Here we search 11 crystals of space group P4/mmm for a linear thermal expansion coefficient at 300 K of 16.27 ×10⁻⁶/K within 2.00 ×10⁻⁶/K. We run PBEsol calculations in Quantum ESPRESSO, one candidate after the other.

Earlier calculations provide the Debye temperature for all candidates, listed here.

\begin{tabular}{lr}
\hline
candidate & elastic Debye temperature (K) \\
\hline
TaNbW2 & 301.06 \\
ZrHfC2 & 610.49 \\
SrCaTe2 & 227.80 \\
CaPbSe2 & 241.80 \\
HfTiC2 & 655.49 \\
CaCdF4 & 386.82 \\
Rb2IBr & 121.90 \\
Cs2HF & 161.38 \\
Al2NiRu & 559.78 \\
AuPt & 193.67 \\
Y2SbP & 332.02 \\
\hline
\end{tabular}

The search is guided by a trend seen in earlier results for crystals of space group P4/mmm, where a higher Debye temperature mostly goes with a smaller linear thermal expansion coefficient at 300 K.

The search starts at Y2SbP, and the linear thermal expansion coefficient at 300 K we obtain is 11.74 ×10⁻⁶/K. That is too low, so we turn to a crystal with a lower Debye temperature: CaPbSe2, with 241.80 K. It gives 16.31 ×10⁻⁶/K. This crystal meets the target of 16.27 ×10⁻⁶/K within the tolerance, so it is the one we were looking for. The search took two runs.